Biaxial strain in the (0001) plane as a handle on the mean nearest-neighbour distance of SiO2 (P6_222)

For SiO2 (P6_222), we want the biaxial strain in the (0001) plane that gives a mean nearest-neighbour distance of 1.6253 Å within 0.0005 Å. Calculations with PET-OMat-S in UPET settle this. The set of possible settings is limited to 0, +1, +2 and +3 %.

The search begins with a run at 0 %, which gives 1.6226 Å.
The current result is too low. We know that stretching a crystal usually moves its atoms apart, so we move to +1 %, and the value there is 1.6256 Å.
This result is close enough to 1.6253 Å, so we stop here.
Interpolation between the runs gives about +0.90 % for exactly 1.6253 Å.